A value of the pressure is sought for which Ga7CCl12 (R-3) has a lattice parameter c of 8.8170 Å, within 0.0200 Å. The lattice parameter c is calculated with PBE using GPAW 26.7.0. Only the settings 0, 2, 4 and 8 GPa can be used for runs.

At 8 GPa, a value of 8.6178 Å is obtained. Because pressure usually shortens the lattice parameters, a value that is too low indicates on which side the search should continue. Accordingly, 4 GPa is tried next, and 8.8116 Å is obtained. The tolerance is met, and no further runs are needed. In all, two runs were made.